It is to be determined at which biaxial strain in the (001) plane the minimum direct gap of MgAlGaO4 (Imma) is 3.420 eV, with a tolerance of 0.020 eV. LDA calculations in CP2K are used for this. Before the values were calculated, the structures were relaxed with PBE. The runs are limited to -2, -1, 0, +1 and +2 %, and no other settings can be calculated.

A first run was made at 0 %, giving 3.527 eV. The result is too high. Since one run does not show which way to go, a second run was made at -1 %, giving 3.636 eV. According to a straight line through the last two points, the target lies at about +1.0 %. A run at the nearest setting, +1 %, yielded 3.421 eV. The result lies within the tolerance of the target, and no further runs are made. In total, three runs were required.